The aim was to find the isotropic strain at which the shortest interatomic distance of GaN (wurtzite) came to 1.959 Å, within 0.003 Å. The runs used PBE in the unnamed code. Only a fixed set of settings was available for the simulations: -0.69, 0, +0.86, +3.74 and +4.11 %.

Starting at 0 %, the calculation returned 1.967 Å.
The value so far was too high. Since stretching the lattice lengthens the bonds, the next run used -0.69 %, which gave 1.954 Å.
The target of 1.959 Å lay between the results for -0.69 % and 0 %, two neighbouring settings, but neither came within the tolerance. The closer of the two was -0.69 %, at 1.954 Å. A straight line between the two results reached the target at about -0.42 %.